The question addressed here was at which biaxial strain in the (0001) plane the minimum direct gap of SiO2 (P3_221) would equal 5.91 eV to within 0.01 eV. It was answered with PBEsol calculations in VASP 6.6.1. The grid of settings comprised 0, +1.2, +2.4 and +3.6 % only.

Starting at 0 %, we obtained 5.99 eV.

The starting run was made at the end of the available range, and its value was too high. Only settings on one side were left, and +2.4 % was tried next. It gave 5.91 eV. This was within the tolerance, and the search ended.